Calculations with PET-OMAD-S in UPET determine the Young's modulus of 16 crystals that contain tellurium, one at a time, until one comes to 13.1 GPa, within 2.0 GPa.

Below is the volume per atom of each candidate, taken from earlier calculations.

| candidate | structure | volume per atom (Å³) |
|---|---|---|
| CdHg5Te6 | P31m | 34.55 |
| MgZnCdTe3 | P3m1 | 31.82 |
| Zn3Be2TeS4 | R3m | 18.77 |
| TiSn3TeSe3S4 | Cm | 24.40 |
| Mg4Te2SeS | R3m | 28.56 |
| Mg4Cd2Te3Se2S | Cm | 29.43 |
| MgHg3Te2S2 | P3m1 | 29.03 |
| Cd2Pb3Te5 | C2/m | 30.63 |
| Sr3PbTe4 | Pm-3m | 35.42 |
| Zn5TeSe4 | Imm2 | 23.43 |
| LiGaTe2 | I-42d | 29.30 |
| Cs4SnTe3S | R3m | 45.54 |
| LiSbTe2 | R-3m | 27.31 |
| MgBeTe4 | P2_1/c | 25.21 |
| ZnPb2Te2S | P-3m1 | 26.98 |
| Zn3CdTe4 | P-43m | 29.51 |

Among crystals that contain tellurium, a larger volume per atom has mostly gone with a lower Young's modulus in earlier results. The search uses this to pick the next candidate.

First, Zn5TeSe4 is calculated: 69.1 GPa. Since the value is above the target, Sr3PbTe4 is chosen for its larger volume per atom of 35.42 Å³. Its result is 50.2 GPa. The result exceeds the target. Cs4SnTe3S, whose volume per atom is larger at 45.54 Å³, follows and gives 13.4 GPa. This is the crystal sought. The search took three runs.